### Mean nearest-neighbour distance of CdSe (wurtzite) as a function of strain along [1-100] under uniaxial stress

At what strain along [1-100] under uniaxial stress does CdSe (wurtzite) have a mean nearest-neighbour distance of 2.6835 Å, within 0.0008 Å? Calculations with optB88-vdW in CP2K answer this. Of all possible settings, only -2.4, -1.2, 0, +1.2 and +2.4 % are covered by calculations.

Starting at 0 % yields 2.6895 Å. At this point the value is too high. From physics, stretching a crystal usually moves its atoms apart, so −1.2 % comes next, with a result of 2.6833 Å. The search is complete after two runs, since the result lies within the tolerance.